Among 14 crystals of space group C2/m, the one with a mean nearest-neighbour distance of 3.082 Å, within 0.050 Å, is sought. The mean nearest-neighbour distance is calculated for one candidate at a time with PW91 in VASP 6.6.1.

The mean atomic mass of each candidate is already known and is listed in the following table.

```
candidate   mean atomic mass (u)
Ti4ZnAu                       76
Nb2O5                         38
NaAuBr3                       92
RbAuBr3                      104
SiGeSn2                       85
Pb2SO5                        66
Se                            79
In2Ag3Sn2                    113
CdPb5Te6                     160
S                             32
Hf4ZnAu                      163
Sc2Al2InN5                    33
TaAs2                        110
Te                           128
```

Among crystals of space group C2/m, earlier results indicate that the mean nearest-neighbour distance is mostly larger where the mean atomic mass is higher. This trend was used in selecting candidates. Starting with Ti4ZnAu, a value of 2.794 Å is obtained. As the value falls short of the target, a candidate with a higher mean atomic mass is chosen, namely TaAs2 (110 u), which yields 2.627 Å. Contrary to the expected trend, the value for TaAs2 lies further from the target. This shows that the mean atomic mass is not the only relevant factor, and further candidates are calculated. Since the value is too low, the search moves to a higher mean atomic mass. For CdPb5Te6, with 160 u, 3.199 Å is obtained. This result is too high, so a crystal with a lower mean atomic mass is taken next: Te, with a mean atomic mass of 128 u. It gives 3.094 Å. This is within the tolerance of the target, 3.082 Å, and this crystal is therefore identified as the one sought. The search ended after four runs.